Which of 10 crystals with the cubic perovskite structure has a bulk modulus of 164 GPa, within 6 GPa? The bulk modulus is calculated with PBE in VASP, one candidate at a time.

For each candidate, the volume per atom comes from earlier calculations. They are listed below.

```
candidate  volume per atom (Å³)
LiCdF3                   17.226
MgTlH3                   13.177
CaRuO3                   12.016
RbHgF3                   19.798
KCdCl3                   29.049
BaTiO3                   13.008
AlInO3                   10.268
LaAlO3                   11.067
NaNbO3                   12.550
CsCaH3                   19.763
```

In earlier results for crystals with the cubic perovskite structure, those with a larger volume per atom mostly had a lower bulk modulus. This rule shapes which candidate comes next.

The first candidate is LaAlO3. Its bulk modulus comes out at 193 GPa. This is above the target. A candidate with a larger volume per atom should help, and MgTlH3 has one, at 13.177 Å³. Its result is 39 GPa. A linear estimate from the last two results points to a volume per atom near 11.464 Å³. The closest remaining candidate is CaRuO3, with 12.016 Å³. Its result is 165 GPa. This crystal matches 164 GPa closely enough. The search is over.